The band gap of crystals that contain phosphorus and the search for a target value

The aim is to find which of 10 crystals that contain phosphorus has a band gap of 1.4 eV, within 0.1 eV. The band gap is calculated for one candidate at a time, with PBE0@PBE in GPAW. Structural relaxation preceded these calculations and was done with PBEsol.

The table below gives the known mean atomic mass for every candidate.

| candidate | mean atomic mass (u) |
|---|---|
| Al3GaP4 (P-43m) | 34.3 |
| AlGaAsP (P-4m2) | 50.7 |
| In2AsP (P-4m2) | 83.9 |
| AlGaAsP (Pmc2_1) | 50.7 |
| GaAlP2 (P3m1) | 39.7 |
| Ca2MgP2H4O10 (P-1) | 17.4 |
| Zn2PI (R3m) | 72.2 |
| BaNaP (P-62m) | 63.8 |
| Al2InAsP2 (Imm2) | 50.9 |
| Al2InAsP2 (P3m1) | 50.9 |

For crystals that contain phosphorus, earlier results link mean atomic mass and band gap. Those with a higher mean atomic mass mostly have a smaller band gap. This relation guides the choice.

The first calculation is for AlGaAsP (P-4m2). It yields a band gap of 2.4 eV. Since the result lies above the target, a crystal with a higher mean atomic mass is taken next: Al2InAsP2 (Imm2), at 50.9 u, which gives 2.5 eV. With Al2InAsP2 (Imm2), the search moved away from the target despite the rule of thumb. The mean atomic mass is only part of the picture. Since the result is too high, BaNaP is chosen next for its higher mean atomic mass of 63.8 u. It yields 2.2 eV. The result is above the target. The next candidate, Zn2PI, has a higher mean atomic mass of 72.2 u and gives 2.5 eV. The result for Zn2PI runs against the expected trend. Thus the mean atomic mass is not the only factor. Since the result lies above the target, a crystal with a higher mean atomic mass is taken next: In2AsP, at 83.9 u, which gives 1.4 eV. The result meets the target of 1.4 eV within the tolerance. This crystal is the one sought, and the search ends after five runs.